We search for the biaxial strain in the plane normal to [001] that brings the band gap of MgSe (rock salt) to 2.09 eV within 0.02 eV, using r2SCAN in the unnamed plane-wave code. Runs are available at 0, +1.48, +2.61 and +4.98 % and at no other setting.

The search begins at +2.61 %, which gives 2.25 eV. Too high so far. Lacking a direction from a single run, we calculate at 0 % and obtain 2.48 eV.

A straight line through the last two runs reaches the target at about +4.4 %. The nearest available setting, +4.98 %, gives 2.09 eV. That meets the target of 2.09 eV within the tolerance, and the search stops after three runs.

The following table records all runs of this study in the sequence in which we perform them.

| strain (%) | band gap (eV) |
|---|---|
| 2.61 | 2.25 |
| 0 | 2.48 |
| 4.98 | 2.09 |